The aim is to find the strain along [11-20] under uniaxial stress at which the volume per atom of Cs2CrAgCl6 (P-3m1) reaches 31.120 Å³, to within 0.040 Å³. Calculations with PBE in VASP 6.6.1 are used for this. The available settings are limited to -2, -1, 0, +1 and +2 %.

The search starts at 0 %, which gives 31.312 Å³. So far the value is too high. It is known that stretching a crystal usually gives it more volume. Accordingly, -1 % is tried next and gives 31.118 Å³. This is within the tolerance, so the search ends.